Biaxial strain in its plane needed for GeSnSe4 (single layer) to reach a target minimum direct gap

For GeSnSe4 (single layer), the biaxial strain in its plane was sought at which the minimum direct gap equalled 0.31 eV to within 0.01 eV. All runs used LDA in GPAW. Before these calculations, all structures were relaxed with PBE. Runs were possible only at 0, +0.8, +1.6 and +3.2 %.

At +3.2 %, the initial run yielded 0.45 eV. The initial setting was at one end of the range, and the result was too high. All remaining candidates lay on one side of it. The next run used +0.8 % and gave 0.35 eV. By linear estimate from the two latest runs, the target lay near -0.16 %. The next run used 0 % and gave 0.31 eV. This was within the tolerance, and the search ended after three runs.